**Tuning the transverse strain of SnSe (Pnma) by strain along [100] under uniaxial stress**

At what strain along [100] under uniaxial stress does the transverse strain of SnSe (Pnma) reach 0.21 %, within 0.03 %? Calculations with rVV10 in the unnamed code were used to find out. Bear in mind that we can only look at -1.6, -0.8, +0.8 and +1.6 %, since those are the settings for which runs can be done here.

At -1.6 %, the starting point, the result is 0.41 %.

The value so far is too high. Since a crystal that is stretched in one direction usually shrinks across it, the next setting to try is +0.8 %, which gives -0.14 %.

A straight line through the last two runs reaches the target at about -0.73 %. The nearest available setting is -0.8 %, which gives 0.21 %.

That is close enough to the target of 0.21 %, and the search ends.